# Screening of crystals that contain zinc for a target band gap

Among 10 crystals that contain zinc, the aim was to find one with a band gap of 3.138 eV, within 0.200 eV. Each candidate was calculated separately with r2SCAN+rVV10 in VASP. All crystals had first been relaxed with PBE, and these structures were then used for the calculations.

The following table lists the candidates with their mean atomic mass, which did not need to be calculated.

<table>
<tr><th>candidate</th><th>mean atomic mass (u)</th></tr>
<tr><td>Ba3Mg2ZnB3O9F3 (R3)</td><td>36.2</td></tr>
<tr><td>La2TiZnO6 (R-3)</td><td>48.7</td></tr>
<tr><td>Zn2TeSe (P3m1)</td><td>84.3</td></tr>
<tr><td>Mg2Zn2CdO5 (R3m)</td><td>37.2</td></tr>
<tr><td>ZnSnO2 (R3m)</td><td>54.0</td></tr>
<tr><td>ZnSiO3 (C2/m)</td><td>28.3</td></tr>
<tr><td>ZnIn2O4 (spinel)</td><td>51.3</td></tr>
<tr><td>MnZnO2 (I4_1/amd)</td><td>38.1</td></tr>
<tr><td>ZnSnN2 (R3m)</td><td>53.0</td></tr>
<tr><td>Mg3ZnO4 (Cmmm)</td><td>25.3</td></tr>
</table>

Among crystals that contain zinc, a higher mean atomic mass had mostly come with a smaller band gap in earlier results, so this trend was followed when picking candidates.

For the first candidate, ZnSnN2, the band gap was 0.000 eV. This was too low, so a crystal with a lower mean atomic mass was chosen next: Mg3ZnO4, whose mean atomic mass was 25.3 u. It gave 3.878 eV. A linear estimate based on the last two results gave a mean atomic mass of about 30.6 u. The closest remaining candidate, ZnSiO3 at 28.3 u, gave 3.207 eV. This identified the crystal that had been sought, so no more candidates were checked.